For Cr2CoSe4 (C2/m), we search for the biaxial strain in the (001) plane that brings the maximum atomic spin moment to 2.657 μB, within 0.010 μB. Each run uses PBEsol in the unnamed code. Only the settings -1.5, 0, +1.5 and +3 % are available for a run, and the search stays within them.

The first run, at 0 %, gives 2.818 μB. The value is too high, but one run cannot tell us the direction. So we try −1.5 % and obtain 2.650 μB. That is close enough to the target of 2.657 μB, and the search ends here. The runs suggest, by interpolation, that exactly 2.657 μB lies at about −1.44 %.